The task is to find the biaxial strain in the (0001) plane at which the mean nearest-neighbour distance of Al3Ga2Sb4P (R3m) reaches 2.5850 Å, within 0.0020 Å. This is answered by calculations with r2SCAN in VASP. Only the settings -1, 0, +1 and +2 % are available for the runs.

The initial calculation at 0 % yields 2.5706 Å.

With the value too low, the choice of the next setting follows from physics: stretching a crystal usually moves its atoms apart. The run at +1 % gives 2.5838 Å.

This result is acceptable within the tolerance, which ends the search.